Task: find the pressure at which ZnTe (P6_3mc) has a volume per atom of 28.51 Å³ ± 0.09 Å³, using r2SCAN in the unnamed plane-wave code. Runs can be done only at 0, 1, 2 and 4 GPa.

At 2 GPa, the first result is 27.53 Å³. So far the result is too low, and pressure lowers the volume per atom. The search therefore moves to 0 GPa and obtains 28.57 Å³. That meets the target 28.51 Å³ within the tolerance. Search complete after two runs. Interpolation between runs puts the exact value of 28.51 Å³ at about 0.12 GPa.